Here we look for a pressure that brings the band gap of AlBN2 (P-6m2) to 4.078 eV. The tolerance is 0.020 eV. The runs use PBEsol0 in PySCF. The crystal structures were relaxed beforehand with a different method, PBE+D3(BJ). The calculations can be done at 0, 1, 2 and 4 GPa. No other settings are available.

We start at 0 GPa. The result is 4.219 eV. The first run sat at one end of the settings, and the value was too high. There is nowhere to go but the other way. So the next run uses 2 GPa, which gives 3.973 eV. A straight line through the last two runs reaches the target at about 1.1 GPa. The nearest available setting is 1 GPa. It gives 4.083 eV. This is close enough to the target of 4.078 eV, and we stop after three runs.